You vary the strain along [110] under uniaxial stress for Rb3Bi (Fm-3m) until its uniaxial stress comes to 0.121 GPa within 0.020 GPa. The calculations run in VASP 6.6.1 with r2SCAN. For this task, you pick your runs from -1.6, -0.8, +0.8 and +1.6 % and from nothing else.

A first calculation at −0.8 % gives −0.112 GPa.
The current value is too low. From physics we know that more stretching needs more tensile stress, so +0.8 % is the sensible next choice. It yields 0.112 GPa.
With this result the search is complete.